Target: a lattice parameter a of 4.0060 Å, within 0.0050 Å. Candidates: 8 crystals of space group R3m that contain phosphorus. Method: PET-MAD-S 1.6+D3(BJ) in UPET, one candidate per run.

The following table lists the candidates with their mean atomic masses, which are known beforehand.

| candidate | mean atomic mass (u) |
|---|---|
| LiYPCl | 41 |
| SnPbP2 | 97 |
| AlGa3TlP5 | 60 |
| Al2GaIn2P5 | 51 |
| Al3GaAsP3 | 40 |
| Ga7Sb4P3 | 76 |
| AlGa3In3P7 | 57 |
| Al5SbAs3P | 51 |

The selection uses a trend from earlier results for crystals of space group R3m that contain phosphorus: where the mean atomic mass is higher, the lattice parameter a is mostly larger. Al3GaAsP3 is calculated first and gives 3.8830 Å. Since the value is below the target, Ga7Sb4P3 is chosen next for its higher mean atomic mass of 76 u. It yields 4.1071 Å. A straight line through the last two results puts the target at a mean atomic mass of about 60 u. Of the remaining candidates, AlGa3TlP5 comes nearest (60 u), and it gives 3.9126 Å. The three runs completed do not yield the wanted crystal. Taken together with the search rule, they bound its mean atomic mass between 60 u and 76 u. None of the candidates not yet computed has a mean atomic mass in that interval, so the search stops here. The closest result was AlGa3TlP5's, at 3.9126 Å.